Goal: a minimum direct gap of 5.14 eV for NaCl (rock salt), within 0.01 eV, set by biaxial strain in the (001) plane. All runs are PBE calculations in VASP. Permitted settings for the runs are -2.4, -1.2, 0, +1.2 and +2.4 %. Intermediate values are not available.

The search begins at 0 %, with a result of 5.01 eV. The result falls short of the target. A second run at +2.4 %, to find the direction, gives 4.87 eV.

A straight line through the last two runs reaches the target near −2.2 %. The nearest available setting, −2.4 %, gives 5.14 eV. This is close enough to 5.14 eV. The search is complete.